Which of the crystals of three elements has the required maximum zone-centre phonon frequency without LO shift?

Worked exercise: from a list of 9 crystals of three elements, identify one with a maximum zone-centre phonon frequency without LO shift of 698.6 cm⁻¹, give or take 20.0 cm⁻¹. The calculations use PET-MAD-S 1.6+D3(BJ) in UPET and are done one by one. From earlier calculations, the bulk modulus of each candidate is already known, as listed below.

| candidate | bulk modulus (GPa) |
|---|---|
| CsK2P (Heusler) | 20.45 |
| Al2InSb3 (I-4m2) | 49.42 |
| Ga3In2Sb5 (I-4m2) | 46.86 |
| PdPt3S8 (R-3m) | 59.16 |
| TiSnS4 (P3m1) | 40.76 |
| Ga2InSb3 (Cm) | 47.40 |
| Sn2Se3S (C2/m) | 36.23 |
| GePbC2 (P-4m2) | 130.65 |
| Sc4GaN5 (R3m) | 147.36 |

We are guided by earlier results for crystals of three elements: within this group, a higher bulk modulus mostly goes with a higher maximum zone-centre phonon frequency without LO shift.

The first candidate is Ga3In2Sb5, whose maximum zone-centre phonon frequency without LO shift comes out at 220.4 cm⁻¹.

The result is below the target. The next candidate should have a higher bulk modulus, and Sc4GaN5, at 147.36 GPa, gives 696.7 cm⁻¹.

The answer is Sc4GaN5, which gives 696.7 cm⁻¹. This took two runs.